This entry seeks a crystal with a mean nearest-neighbour distance of 2.2256 Å, within 0.0300 Å, among 13 crystals that contain lanthanum. Each candidate is calculated in turn with PBEsol, using Quantum ESPRESSO. The following table gives the known mean atomic mass of every candidate.

| candidate | mean atomic mass (u) |
|---|---|
| LaAgF4 (P-6m2) | 53.8 |
| LaScInN3 (Imm2) | 56.8 |
| LaAlP2 (P3m1) | 57.0 |
| LaNi2P2 (I4/mmm) | 63.6 |
| Ca2LaGeP (P4mm) | 64.5 |
| Ca2LaTaN4 (I-4m2) | 57.0 |
| La2HgSi2Pb (Imm2) | 123.6 |
| La2TiNiO6 (P4/mmm) | 48.0 |
| Ba2LaPO6 (Fm-3m) | 54.1 |
| LaAlO3 (C2/m) | 42.8 |
| LaFePS (P4/nmm) | 64.4 |
| RbLaPb2O6 (P4/mmm) | 73.5 |
| La2Bi (I4/mmm) | 162.3 |

Earlier results for crystals that contain lanthanum show that those with a higher mean atomic mass mostly have a larger mean nearest-neighbour distance. This guides the choice of candidate.

The search begins with La2TiNiO6, which gives 2.0630 Å. With the result below the target, LaNi2P2 follows, having a mean atomic mass of 63.6 u, which is higher. Its result is 2.4392 Å. A linear estimate from the last two results places the target near a mean atomic mass of 54.7 u. The closest remaining candidate is Ba2LaPO6, at 54.1 u, which yields 2.0387 Å. The result falls short of the target. The next candidate is therefore LaAlP2, whose mean atomic mass is higher at 57.0 u, and it yields 2.4786 Å. With the result above the target, LaScInN3 follows, having a mean atomic mass of 56.8 u, which is lower. Its result is 2.2243 Å. The result falls within the tolerance of the target, so this is the crystal being sought.